At what biaxial strain in the (0001) plane does the density of Li2ZrTeO6 (R3) equal 4.846 g/cm³ to within 0.010 g/cm³? This is determined by PBE calculations in VASP 6.6.1. The set of permitted settings is restricted to -1.6, -0.8, 0, +0.8 and +1.6 %.

Starting at 0 %, the result is 4.942 g/cm³. The setting +0.8 % is chosen next, since the value so far is too high and stretching a crystal usually lowers its density. The calculation at +0.8 % gives 4.892 g/cm³. A straight line through the last two runs reaches the target at about +1.54 %. The nearest available setting is +1.6 %, which gives 4.843 g/cm³. The tolerance is met, and no further runs are needed. The search took three runs.